Using PBEsol in VASP, we determine at which pressure the elastic constant C12 of MgS (rock salt) comes to 62 GPa, within 1 GPa. The runs were limited to 0, 5, 10 and 15 GPa, and any answer has to be chosen from among these settings.

We begin at 0 GPa, where the calculation gives 41 GPa.

Run one used an extreme setting and fell short of the target. With only one direction left to try, 10 GPa came next and gave 55 GPa.

A linear estimate from the last two results puts the target near 15.0 GPa. We run the closest available setting, 15 GPa, and obtain 62 GPa.

Since this lies within the tolerance, the search is finished.